The density of Ge7Sn3 (R3m) should come to 5.275 g/cm³, within 0.007 g/cm³. The question is which biaxial strain in the (0001) plane achieves this. Runs with GFN1-xTB in tblite 0.8.0 are used to find out. Only 0, +0.75, +1.5 and +2.25 % can be used. Other settings are not available for runs.

A first calculation at +2.25 % gives 5.228 g/cm³. So far the result is too low. Since stretching a crystal usually lowers its density, the search moves to +1.5 %. That run gives 5.278 g/cm³. This is within the tolerance. The search ends. Interpolation between the runs puts exactly 5.275 g/cm³ at about +1.545 %.